The target is a density of 5.20 g/cm³, within 0.20 g/cm³, among 11 crystals with the cubic Laves structure. Each candidate is calculated in turn with r2SCAN, using VASP.

The mean atomic mass of each candidate is already known:

\begin{tabular}{lr}
\hline
candidate & mean atomic mass (u) \\
\hline
In2B & 80.15 \\
SnH2 & 40.24 \\
GdNi2 & 91.55 \\
LaPt2 & 176.36 \\
Si2Sn & 58.29 \\
In2Ru & 110.24 \\
Y2Ge & 83.48 \\
TaSi2 & 79.04 \\
Sb2P & 91.50 \\
WS2 & 82.65 \\
ScAl2 & 32.97 \\
\hline
\end{tabular}

Earlier results for crystals with the cubic Laves structure show that those with a higher mean atomic mass mostly have a higher density. This guides the choice among the candidates.

For WS2, the first candidate, the calculation gives 9.37 g/cm³. Since the result exceeds the target, ScAl2 follows, its mean atomic mass being lower at 32.97 u. The result is 3.04 g/cm³. Linear estimate: a mean atomic mass near 49.92 u. The closest remaining candidate is Si2Sn, at 58.29 u, with a result of 5.24 g/cm³. This crystal matches the target of 5.20 g/cm³ and is the one that was looked for. The search ends after three runs.